The aim is to find the pressure that brings the lattice parameter b of Sc2GeTe2Se2 (Imm2) to 5.7272 Å, within 0.0060 Å. This is done by a sequence of calculations with MACE-MPA-0 in MACE. The settings open to calculation are restricted to 0, 1, 2, 3 and 4 GPa.

A value of 5.6944 Å results from the first run, at 3 GPa.

The value obtained so far is too low. Since pressure usually shortens the lattice parameters, the next run is made at 2 GPa, which gives 5.7241 Å. The tolerance is thereby met, and no further runs are needed.